We seek the share of Ag replaced by Cu at which the volume per atom of Ag (hcp) comes to 12.5 Å³, within 0.3 Å³. Each run is a calculation with r2SCAN in VASP. Only the settings 0, 25, 50, 87.5 and 100 % can be computed.

We begin at 100 %. The result is 11.5 Å³. The opening run sat at one end of the range of settings. Its value is too low. This leaves only the settings on one side. The search continues with 87.5 %, which yields 12.3 Å³. With this result the target is met within the tolerance. In total the search took two runs.